At which thickness of a film with (001) faces does the density of states near the Fermi level of WSi2 (I4/mmm) come to 0.39 states/eV per atom, within 0.04 states/eV per atom? This question is addressed by WC calculations performed with FLEUR. Prior to these calculations, all structures were relaxed using PBEsol. The settings considered here are limited to 3.9, 7.8, 11.7 and 15.7 Å.

At 3.9 Å, the first run returns 1.15 states/eV per atom. With the extreme setting yielding an excessive value in the first run, the remaining candidates all lie on a single side. The subsequent calculation at 11.7 Å returns 0.52 states/eV per atom. The last step went the right way but stopped short of the target, so 15.7 Å is tried next, returning 0.37 states/eV per atom. The target is reproduced within the tolerance, and the search terminates at this point.